# Selecting from crystals that contain gallium by Debye temperature

Which of 17 crystals that contain gallium has a Debye temperature of 554.90 K, to within 20.00 K? To answer this, the Debye temperature is calculated for one candidate at a time, with PET-MAD-S 1.6 in UPET.

Previous calculations provide the mean nearest-neighbour distance of each candidate, and the table below gathers them together.

| candidate | mean nearest-neighbour distance (Å) |
|---|---|
| AlGa5As2P4 (P3m1) | 2.3514 |
| AlGa3SbAs3 (Pmm2) | 2.4820 |
| Al4GaN5 (I-4) | 1.8973 |
| Mg2GaAgSe2S2 (Pmn2_1) | 2.3910 |
| AlGa7Sb4As4 (P3m1) | 2.5126 |
| GaInTeS2 (Imm2) | 2.4139 |
| Ga5In3Sb8 (P3m1) | 2.6970 |
| Al2Ga2P3N (Cm) | 2.1157 |
| Al3Ga2InP2N4 (Cm) | 2.0229 |
| AlGaW2B2 (Amm2) | 2.1657 |
| GaIn4BAs3P3 (Cm) | 2.3325 |
| GaTlAsP (Pmm2) | 2.4785 |
| Ga4SbAs4N (R3m) | 2.3432 |
| Ga7Sb3P4 (Cm) | 2.4214 |
| SrAl2Ga2 (P-3m1) | 2.7098 |
| GaB3P4 (P-43m) | 2.0463 |
| Al4GaAs5 (I-4) | 2.4583 |

Among crystals that contain gallium, a larger mean nearest-neighbour distance has mostly gone together with a lower Debye temperature in earlier results, and this is used to choose among the candidates.

Starting with AlGa5As2P4, we obtain a Debye temperature of 390.82 K.

That is too low, so the next candidate is a crystal with a smaller mean nearest-neighbour distance: AlGaW2B2, whose mean nearest-neighbour distance is 2.1657 Å. It gives 533.29 K.

The last two results, taken on a straight line, point to a mean nearest-neighbour distance of about 2.1375 Å. We therefore take Al2Ga2P3N, whose mean nearest-neighbour distance of 2.1157 Å is nearest, and obtain 530.66 K.

The result for Al2Ga2P3N runs against the expected tendency and moves away from the target. Other things besides mean nearest-neighbour distance must play a part, so the search continues. Since the value falls short of the target, the next candidate should have a smaller mean nearest-neighbour distance. This is Al3Ga2InP2N4, at 2.0229 Å, which yields 549.51 K.

This crystal meets the requirement, and the search is complete.